We want the biaxial strain in the (001) plane at which ErNi4Ag (F-43m) has a volume per atom of 13.795 Å³, give or take 0.010 Å³, and find it with PET-OMat-S in UPET. We can run calculations at -1.5, -1, -0.5 and 0 % and at no other settings.

A first calculation at 0 % yields 13.940 Å³. So far the result is too high, and we know that stretching a crystal usually gives it more volume. That points to -1 % as the next setting. It gives 13.795 Å³. That is close enough to the target of 13.795 Å³, and the search stops after two runs.